Among 13 crystals of space group I4mm, we want the one whose formation energy lies within 0.0800 eV/atom of −2.0863 eV/atom. We calculate the formation energy for one candidate at a time with r2SCAN, using VASP. Previous calculations provide the mean nearest-neighbour distance for every candidate:

```
candidate	mean nearest-neighbour distance (Å)
PdPt3SiGe3	2.487
TaSbSe5	2.488
In6BAs2P5	2.486
TaVO5	1.800
NbMo2CN2	2.088
Cu2AgAuSn2	2.697
CrW3O12	1.779
TiSnPb2O6	2.086
ZrTiAl6	2.778
Ru8Ge2BP	2.281
CdCu2SnO4	2.048
HfTi3NbN5	2.124
Hg2IBr	2.634
```

For crystals of space group I4mm, previous results indicate that the formation energy mostly rises with the mean nearest-neighbour distance: a larger mean nearest-neighbour distance tends to mean a higher formation energy. The choice of candidate follows this trend. First up is CdCu2SnO4, with a calculated formation energy of −0.8584 eV/atom. That is above the target, so the next candidate should have a smaller mean nearest-neighbour distance: CrW3O12, whose mean nearest-neighbour distance is 1.779 Å. It gives −2.0216 eV/atom. This is close enough to the target, and the search among the candidates ends here after two runs.